### Determination of the strain along [001] under uniaxial stress that yields a prescribed uniaxial stress in Ge3SnO8 (P2)

A sequence of runs with PBEsol in VASP 6.6.1 is carried out to identify the strain along [001] under uniaxial stress at which the uniaxial stress of Ge3SnO8 (P2) equals -4.488 GPa within 0.600 GPa. The settings considered here are restricted to -2, -1, +1 and +2 %.

The first run, at -2 %, yields -6.150 GPa. It is known that more stretching needs more tensile stress. With the current value too low, the calculation was therefore repeated at -1 %, which yielded -3.048 GPa. The results for -2 % and -1 % lie on either side of -4.488 GPa, and no other settings are available between them. Since both miss the tolerance, the search is concluded without success. The closer result, -3.048 GPa, belongs to -1 %, and a linear estimate places the target near -1.5 %.